## Looking among films with (11-20) faces for a given surface energy

Question: which of the 11 films with (11-20) faces has a surface energy of 1.35 J/m², within 0.04 J/m²? I calculate the surface energy with PBE in the unnamed code, one candidate at a time. From earlier calculations I already have the mean nearest-neighbour distance of each candidate:

```
candidate          crystal structure   film  mean nearest-neighbour distance (Å)
GaInN2(11-20)                    R3m  5.1 Å                                 1.95
Mg3ZnO4(11-20)                  R-3m  6.0 Å                                 2.01
GaInSbP(11-20)                   R3m  4.3 Å                                 2.48
AlGaBAs3(11-20)                 P3m1  9.6 Å                                 2.26
GaIn4P5(11-20)                   R3m  4.2 Å                                 2.45
Ga2SbAs(11-20)                  P3m1  8.4 Å                                 2.51
ScSb3Te2Se(11-20)                R3m  8.3 Å                                 2.78
Si2Ge5C3(11-20)                  R3m  5.2 Å                                 2.00
AlGa2As2P(11-20)                P3m1  8.0 Å                                 2.41
Mg4Te3Se(11-20)                 P3m1  9.0 Å                                 2.68
TaPbS2(11-20)               P6_3/mmc  5.1 Å                                 2.54
```

Among films with (11-20) faces, a larger mean nearest-neighbour distance has mostly gone with a lower surface energy in earlier results, so I let the mean nearest-neighbour distance guide my choice.

First candidate: AlGaBAs3(11-20). Its surface energy comes out as 0.44 J/m². Below target, so I go to Si2Ge5C3(11-20), with a smaller mean nearest-neighbour distance of 2.00 Å, and get 0.63 J/m². Too low, so next a crystal with a smaller mean nearest-neighbour distance: GaInN2(11-20), at 1.95 Å. It gives 1.34 J/m². It matches 1.35 J/m² within the tolerance, so this is the crystal I wanted.